### Searching crystals that contain hafnium for a target bulk modulus

Which of 16 crystals that contain hafnium has a bulk modulus of 269.4 GPa, within 6.0 GPa? We answer this by calculating one candidate at a time with PET-OMat-S in UPET 0.3.1. We begin from values obtained in earlier calculations. The mean nearest-neighbour distance of each candidate is shown below.

```json
[
  {"candidate": "HfTi3C3N (R3m)", "mean nearest-neighbour distance (Å)": 2.1834},
  {"candidate": "HfNiPt2Si4 (Pm)", "mean nearest-neighbour distance (Å)": 2.4401},
  {"candidate": "MgHfCu2O4 (P-6m2)", "mean nearest-neighbour distance (Å)": 2.0596},
  {"candidate": "HfV7N8 (P2/m)", "mean nearest-neighbour distance (Å)": 2.0401},
  {"candidate": "Hf3NbC4 (R-3m)", "mean nearest-neighbour distance (Å)": 2.2971},
  {"candidate": "HfWSi (Ima2)", "mean nearest-neighbour distance (Å)": 2.6129},
  {"candidate": "Hf2Ta2NbCN4 (Cm)", "mean nearest-neighbour distance (Å)": 2.1789},
  {"candidate": "BaHfAs2 (R-3m)", "mean nearest-neighbour distance (Å)": 2.9002},
  {"candidate": "ZrHfFe4 (P-6m2)", "mean nearest-neighbour distance (Å)": 2.6013},
  {"candidate": "Hf2SiGeS2 (P-4m2)", "mean nearest-neighbour distance (Å)": 2.6298},
  {"candidate": "HfPtSi2 (Pmn2_1)", "mean nearest-neighbour distance (Å)": 2.5909},
  {"candidate": "Zr2Hf2C3N (R-3m)", "mean nearest-neighbour distance (Å)": 2.2973},
  {"candidate": "Hf3Ni4 (R-3)", "mean nearest-neighbour distance (Å)": 2.5474},
  {"candidate": "ZrHfAl3C4 (P-6m2)", "mean nearest-neighbour distance (Å)": 2.1081},
  {"candidate": "ZrHf4CN4 (R3m)", "mean nearest-neighbour distance (Å)": 2.2651},
  {"candidate": "Hf4Al2CN (P-3m1)", "mean nearest-neighbour distance (Å)": 2.4318}
]
```

Among crystals that contain hafnium, a larger mean nearest-neighbour distance mostly goes with a lower bulk modulus, as earlier results show. We use this to choose which candidate to calculate.

1. We begin with HfTi3C3N. Result: 247.8 GPa.
2. That is too low, so a crystal with a smaller mean nearest-neighbour distance is next: ZrHfAl3C4, with a mean nearest-neighbour distance of 2.1081 Å. It gives 188.6 GPa.
3. Against expectation, the value for ZrHfAl3C4 moved away from the target. We keep in mind that the mean nearest-neighbour distance is only a rough guide and carry on. We are below the target and go to a smaller mean nearest-neighbour distance: the calculation for HfV7N8, with a mean nearest-neighbour distance of 2.0401 Å, yields 269.7 GPa.

The search is complete: this is the crystal we were after, found after three runs.